We seek the share of Cl replaced by Br at which TiCrCl6 (single layer) attains an electron affinity of 5.05 eV to within 0.01 eV, determining it through PBEsol calculations in VASP 6.6.1. It should be kept in mind that the available settings are limited to 0, 33.3, 83.3 and 100 %.

The first run, at 0 %, gives 5.07 eV.

A value that is too high at the very end of the range leaves only the settings on one side to be tried, and the search accordingly moved to 33.3 %, where the result was 5.01 eV.

No available setting satisfies the target of 5.05 eV. The results for the adjacent settings 0 % and 33.3 % lie on either side of it without coming within the tolerance, and the nearer of them, 0 %, gives 5.07 eV. Interpolating linearly between the two suggests that the target would be reached at about 11 %.